# Reaching a chosen density in CdSnO3 (C2/m) by adjusting biaxial strain in the (001) plane

The question here concerns CdSnO3 (C2/m): what biaxial strain in the (001) plane brings its density to 7.245 g/cm³, give or take 0.020 g/cm³? Calculations with r2SCAN, carried out in VASP, provide the answer. The settings available for the runs are limited to -3, -2, -1 and 0 %.

The search opens with a run at −2 %, and the result is 7.140 g/cm³. The result up to this point is too low. It is known that stretching a crystal usually lowers its density, so the setting has to be shifted accordingly, and with −3 % the calculation gives 7.248 g/cm³. The result is close enough to the target value of 7.245 g/cm³ to fall within the tolerance, and the search is complete after two runs. An interpolation between the runs places the setting for exactly 7.245 g/cm³ at about −2.97 %.